The aim is to find the biaxial strain in the (0001) plane that brings the mean nearest-neighbour distance of TaN (P-62m) to 2.092 Å, within 0.001 Å. This is done by a sequence of calculations with SevenNet-0 in SevenNet. The settings open to calculation are restricted to -3, -2, -1 and 0 %.

The search is begun at 0 %, where 2.101 Å is obtained. The value obtained so far is too high. Since stretching a crystal usually moves its atoms apart, the next run is made at -2 %, which gives 2.084 Å. If the last two runs are joined by a straight line, the target is reached at about -1.1 %. The nearest setting that can be used is -1 %, where the value is 2.092 Å. This value lies within the tolerance of the target, so the search is concluded after three runs.